**A crystal with a chosen Young's modulus from among crystals of space group P4/mmm**

Which of 11 crystals of space group P4/mmm has a Young's modulus of 45 GPa, within 7 GPa? We calculate the Young's modulus one candidate at a time with SevenNet-l3i5 in SevenNet 0.13.0.

For each candidate, the mean nearest-neighbour distance is already known from earlier calculations:

```
candidate,mean nearest-neighbour distance (Å)
La2AlFeO6,2.0670
V3Mo,2.6371
Ho2ZnPd,3.0453
La2In8Co,3.0758
Ba2HfVO6,2.1780
ZrSnPb2O6,2.2447
BaCaNb2O6,2.2045
ZrHfN2,2.2858
Ti2RuMo,2.6794
Mn2ZnCdO4,2.2679
LiCuCl2,2.5247
```

We are guided by a trend from earlier results for crystals of space group P4/mmm: a larger mean nearest-neighbour distance mostly comes with a lower Young's modulus.

Our first calculation, for Ba2HfVO6, yields 217 GPa.

The value is above the target. The next candidate should have a larger mean nearest-neighbour distance. Ho2ZnPd has 3.0453 Å, and it gives 53 GPa.

The result is above the target. Next is La2In8Co, with a larger mean nearest-neighbour distance of 3.0758 Å, giving 49 GPa.

This is the crystal we were after, which completes the search.